Calculations with PBEsol in GPAW are carried out at several settings of thickness of a film with (100) faces in order to determine where the electron affinity of SiO2 (rutile) reaches 4.05 eV, within 0.01 eV. Runs can be carried out at 4.2, 6.3, 8.4 and 10.5 Å only.

A first calculation is carried out at 10.5 Å. It gives 3.89 eV. With the first run placed at the limit of the range and its value below the target, the choice of direction is fixed. The workflow proceeds to 8.4 Å, for which the result is 3.95 eV. The direction of the last step was correct, though the target was not yet reached. A run at 4.2 Å, further along, yields 4.17 eV. As the values at 4.2 Å and 8.4 Å lie on either side of the target, 6.3 Å is taken as the next setting, with the result 4.05 eV. This is sufficiently close to 4.05 eV, and the search concludes at this point.

All runs discussed in this section are collected in the following table, ordered as they were made.

| thickness (Å) | electron affinity (eV) |
|---|---|
| 10.5 | 3.89 |
| 8.4 | 3.95 |
| 4.2 | 4.17 |
| 6.3 | 4.05 |